### Searching crystals that contain titanium for a wanted minimum direct gap

Here is the question. Which of these 12 crystals that contain titanium has a minimum direct gap of 2.998 eV, within 0.040 eV? We calculate the minimum direct gap one candidate at a time, with PBE+U in SIESTA.

Here is the mean nearest-neighbour distance of each candidate. We know these from earlier calculations.

```
candidate	structure	mean nearest-neighbour distance (Å)
BaTiO3	P4mm	2.147
Ba2HfTiO6	Amm2	2.176
TiZnO3	R3c	1.935
Ti2CO6	C222	1.591
ZrTiO4	P2/c	1.986
TiRuO3	Cc	1.991
Sr3ZrTi2O9	P4/mmm	2.155
TiO2	Pnma	1.888
SrCaTi2O6	Pmm2	2.104
ZrTi2Pb3O9	Cmm2	2.075
HfTiPb2O6	Amm2	2.105
Ti2SnO6	C222	1.852
```

Here is a rule of thumb for crystals that contain titanium. When the mean nearest-neighbour distance is larger, the minimum direct gap is mostly smaller. Earlier results support this, and we use it to choose.

The first candidate is ZrTi2Pb3O9. Its minimum direct gap comes out at 2.829 eV.

Too low. We move to TiRuO3, whose mean nearest-neighbour distance is smaller at 1.991 Å. That gives 0.815 eV.

The result for TiRuO3 moved away from the target. That goes against the rule of thumb. So the mean nearest-neighbour distance is not all that matters. We fell short. So we pick Ti2CO6, which has a smaller mean nearest-neighbour distance of 1.591 Å. The result is 3.252 eV.

Too high. We move to Ti2SnO6, whose mean nearest-neighbour distance is larger at 1.852 Å. That gives 3.277 eV.

With Ti2SnO6, we got further from the target. The rule of thumb did not hold here. The mean nearest-neighbour distance clearly is not the whole story. Since the result is too high, I chose a crystal with a larger mean nearest-neighbour distance next, namely TiO2 (1.888 Å), and it gives 3.134 eV.

Fit a line through the two latest results. It suggests a mean nearest-neighbour distance of roughly 1.922 Å. Among the rest, TiZnO3 is closest with 1.935 Å. That gives 2.974 eV.

That is close enough to the target. This crystal is the one, and it took six runs to find.